At what biaxial strain in the (0001) plane does the volume per atom of TiCrC2 (R-3m) reach 9.050 Å³, within 0.020 Å³? We answer this with PBEsol calculations in VASP 6.6.1. Pick from -1.6, -0.8, 0, +0.8 and +1.6 %. Those are the only settings we can run.

The first run, at -0.8 %, gives 8.840 Å³. With the value too low, we look to what we know: stretching a crystal usually gives it more volume. This points to +0.8 %, which gives 9.037 Å³. Good, that is within the tolerance. No more runs are needed.